Goal: find the pressure at which the lattice parameter a of ZnNi2Ge (Heusler) reaches 5.8134 Å, within 0.0030 Å. We run PBE calculations in the unnamed plane-wave code. The setup allows runs at 0, 1.5, 3 and 6 GPa and at no other settings.

First run at 1.5 GPa: 5.7965 Å.

So far the value is too low, and pressure usually shortens the lattice parameters. This points to 0 GPa as the next setting. It gives 5.8151 Å. The value is close enough to 5.8134 Å, so the search closes after two runs.